The question is which of 16 films with (11-20) faces that contain selenium reaches a minimum direct gap of 0.797 eV, within 0.070 eV. I compute the candidates one by one with PBEsol in the unnamed code. From earlier calculations, I already have the mean nearest-neighbour distance for every candidate:

| candidate | crystal structure | film | mean nearest-neighbour distance (Å) |
|---|---|---|---|
| Zn4SeS3(11-20) | P3m1 | 7.7 Å | 2.28 |
| SnPb2Se3(11-20) | P-3m1 | 4.3 Å | 2.77 |
| Zn5Te2Se2S(11-20) | R3m | 8.1 Å | 2.42 |
| La2MgHfSeO5(11-20) | – | 11 Å, Se at the surface | 2.15 |
| CdHgTeSe(11-20) | R3m | 8.9 Å | 2.64 |
| Zn4CdTeSe4(11-20) | R3m | 8.2 Å | 2.44 |
| Cd2TeSe(11-20) | P3m1 | 6.7 Å | 2.63 |
| Zn2BeSe2S(11-20) | P3m1 | 9.5 Å | 2.24 |
| Zn3Hg2SeS4(11-20) | R3m | 7.9 Å | 2.35 |
| Zn2Hg3Te4Se(11-20) | R3m | 4.4 Å | 2.59 |
| Mg2Zn2TeSe3(11-20) | – | 8 Å, Te at the surface | 2.45 |
| Mg4Se3S(11-20) | P-6m2 | 11.1 Å | 2.53 |
| CdHg4Te4Se(11-20) | R3m | 9.1 Å | 2.71 |
| CdPbSeS(11-20) | R3m | 4.2 Å | 2.57 |
| Mg2Zn3TeSe4(11-20) | R3m | 6.2 Å | 2.46 |
| GaCdSbSe(11-20) | R3m | 15.1 Å | 2.54 |

For films with (11-20) faces that contain selenium, a larger mean nearest-neighbour distance has mostly gone with a smaller minimum direct gap in earlier results, and this guided my choice.

My first calculation is for La2MgHfSeO5(11-20) and gives 2.705 eV. To bring the value down, I pick CdHg4Te4Se(11-20), with a larger mean nearest-neighbour distance (2.71 Å), and get 0.713 eV. A linear estimate from the last two results points to a mean nearest-neighbour distance near 2.69 Å. The closest remaining candidate is CdHgTeSe(11-20), at 2.64 Å, which gives 0.813 eV. So this crystal is the one I was looking for, found after three runs.